This entry determines, by calculations with PBEsol in GPAW, the share of Te replaced by Se that brings the Young's modulus of ZnCd3Te3S (Amm2) to 42.33 GPa within 0.30 GPa. Runs can be performed only at 0, 33.3, 66.7 and 100 %.

At 66.7 %, the starting point, the result is 45.32 GPa.

The value exceeds the target. As one run does not reveal the direction, 100 % is tried next, giving 49.87 GPa.

The straight line through the two most recent results meets the target at about 45 %. The nearest possible setting is 33.3 %, and it gives 42.49 GPa.

This falls within the tolerance of the target, so the search ends.